At which shear strain between [100] and [001] does the mean nearest-neighbour distance of WMo5N6 (C2/m) reach 2.1440 Å, within 0.0020 Å? Calculations with PET-OMAD-S in UPET answer this. Calculations are available only at 0, +1.12, +2.25 and +3.38 %.

The first run is made at 0 %. The result is 2.1545 Å. A result that is too high at an extreme setting leaves settings on one side only. The search therefore continued with +2.25 %. This run gave 2.1381 Å. The last two runs define a straight line. It meets the target at about +1.4 %. The next run is at +1.12 %, the nearest setting. The result is 2.1475 Å. Between the neighbouring settings +1.12 % and +2.25 %, the result crosses the target of 2.1440 Å. Both results remain outside the tolerance. Of the two, +1.12 % comes closest, with 2.1475 Å. By a straight line, the target would be reached at about +1.5 %.

The following table summarizes the runs. Their order is the order in which they were made.

| strain (%) | mean nearest-neighbour distance (Å) |
|---|---|
| 0 | 2.1545 |
| 2.25 | 2.1381 |
| 1.12 | 2.1475 |